I search for the pressure at which the density of CdTe (wurtzite) comes to 6.34 g/cm³, accepting a deviation of 0.03 g/cm³. Each run is an r2SCAN calculation in VASP 6.6.1. Runs are only possible at 0, 1.5, 3, 4.5 and 6 GPa.

I start at 3 GPa, which gives 6.02 g/cm³.

4.5 GPa is the next setting I try, because the value is too low and pressure raises the density. It yields 6.18 g/cm³.

I draw a straight line through the last two results. It meets the target near 6.0 GPa, so I run at 6 GPa, the closest setting, and get 6.33 g/cm³.

With this I have met the target of 6.34 g/cm³ after three runs.